The task is to find the share of Ni replaced by Pt at which Ni8Si3Ge (Pm) has a formation energy of -0.469 eV/atom, to within 0.003 eV/atom. The calculations use PBE in Quantum ESPRESSO. Keep in mind that runs exist only for 0, 12.5, 62.5, 75 and 100 %, so the answer must be one of these settings.

The first run, at 100 %, gives -0.545 eV/atom. Run one used an extreme setting and fell short of the target. With only one direction left to try, 62.5 % came next and gave -0.493 eV/atom. The last step went the right way but not far enough, so the next run goes further, to 0 %. It gives -0.467 eV/atom. The run at 0 % gives -0.467 eV/atom, which meets the target. In total the search needed three runs.